### Density of CaMg2Sb2 (P-3m1) as a function of share of Mg replaced by Cd: locating a target value

The aim is to find the share of Mg replaced by Cd at which the density of CaMg2Sb2 (P-3m1) reaches 5.08 g/cm³, to within 0.10 g/cm³. This is answered with PBEsol calculations in VASP 6.6.1. The set of permitted settings is limited to 0, 25, 50, 75 and 100 %, and any run must use one of these.

Starting at 75 % yields 5.54 g/cm³. The value is too high. With only one point there is no indication of direction, so a second run follows at 100 %, giving 6.05 g/cm³. The last two points, joined by a straight line, meet the target at around 52 %. Taking the nearest available setting, 50 %, the result is 5.02 g/cm³. The result is within tolerance, which concludes the search.